## Choice of a crystal among crystals of space group P3m1 by volume per atom

Among 13 crystals of space group P3m1, which one reaches a volume per atom of 11.815 Å³ within 0.600 Å³? LDA calculations in VASP 6.6.1 test one candidate at a time.

Known values of the mean atomic mass for all candidates:

```
candidate   mean atomic mass (u)
CuI                           95
Ge2SnTe2Se                   100
Al2SbAs                       63
AlIn3N4                       53
SiSnPbC                       92
Si2GeSn                       62
TiMoC                         52
ReWSeS3                       91
YAlO3                         33
Hg3TeS2                      132
CdI2                         122
Ga4TeSe2S                     75
InFeAsN                       65
```

Among crystals of space group P3m1, a higher mean atomic mass has mostly gone with a larger volume per atom in earlier results, and the search uses this as a guide. First comes Al2SbAs. Its volume per atom is 25.531 Å³. This is too high, so the next candidate has a lower mean atomic mass: YAlO3, at 33 u. It gives 11.402 Å³. This crystal meets the target of 11.815 Å³ within the tolerance and is the one that was looked for.